To identify which of 16 crystals of four elements had a transverse speed of sound of 2.18 km/s within 0.10 km/s, the candidates were calculated individually with MACE-MPA-0+D3(BJ) in MACE. For all candidates, the mean atomic mass was available beforehand. The values are listed below.

| candidate | structure | mean atomic mass (u) |
|---|---|---|
| ScAlIn2N4 | P-42m | 44.70 |
| NaSrIn3P4 | P-43m | 64.33 |
| GdAl2GaO6 | R3 | 37.69 |
| ZrHfGe2O8 | I-4 | 45.25 |
| Ba2SrSn3O9 | Cmmm | 57.49 |
| Y2ScInN4 | R3m | 49.20 |
| LaScAl2O6 | P-3m1 | 33.38 |
| BaSr2Hf3O9 | P-3m1 | 66.14 |
| ZrHfTi2Se8 | Pm | 83.10 |
| HfTiSn2O8 | Imm2 | 49.31 |
| YAl2Cu3O6 | C2/m | 35.79 |
| Zn2Be3Cd2Se7 | R3m | 66.82 |
| LiHf2BiO6 | C2/m | 66.89 |
| AlGaIn3Sb5 | R3m | 105.00 |
| Ba3Ti2SnO9 | Amm2 | 51.36 |
| YSc2In2N5 | Immm | 47.85 |

The choice of candidates was guided by earlier results for crystals of four elements, in which the transverse speed of sound was mostly lower where the mean atomic mass was higher.

The first calculation, for Ba3Ti2SnO9, yielded 3.57 km/s. The value lay above the target, so the search moved to a higher mean atomic mass. For ZrHfTi2Se8, with 83.10 u, the calculation gave 2.18 km/s. This crystal matched the target of 2.18 km/s, and the search ended after two runs.